Among 12 crystals that contain lithium, the search looks for one with an effective electron mass of 0.347 mₑ (within 0.020 mₑ). Each candidate is calculated separately with LDA in FLEUR. Before these calculations, all structures were relaxed with a different method, PBE. Earlier calculations give the minimum direct gap for every candidate, as shown in the following table.

| candidate | structure | minimum direct gap (eV) |
|---|---|---|
| Li3LaAsP | P3m1 | 0.836 |
| Li4SeS | R-3m | 3.370 |
| LiYSeO | P3m1 | 1.575 |
| LiYSO | P3m1 | 2.335 |
| NaLi3H4 | Pmmm | 3.158 |
| LiTa2AgO6 | Cmmm | 1.567 |
| LiBiO2 | R-3m | 1.370 |
| LiSbO2 | R-3m | 1.141 |
| LiAsO2 | R-3m | 1.595 |
| Li2ScAlO4 | P-3m1 | 3.377 |
| RbLiCu2Te2 | P-3m1 | 0.507 |
| Li3LaSbP | P3m1 | 0.948 |

The choice of candidates is guided by earlier results for crystals that contain lithium. In these, a larger minimum direct gap has mostly come with a larger effective electron mass.

1. For the first candidate, LiTa2AgO6, the calculation gives 0.412 mₑ.
2. The last result is too high, so a crystal with a smaller minimum direct gap is next: LiSbO2, whose minimum direct gap is 1.141 eV. It gives 0.384 mₑ.
3. By a linear estimate from the last two results, the target corresponds to a minimum direct gap near 0.578 eV. The closest remaining candidate is RbLiCu2Te2 (0.507 eV), which yields 0.095 mₑ.
4. Drawing a straight line through the last two points gives a minimum direct gap of roughly 1.060 eV for the target, and the nearest remaining candidate, Li3LaSbP (0.948 eV), yields 0.362 mₑ.

This is the crystal that was looked for, found after four runs.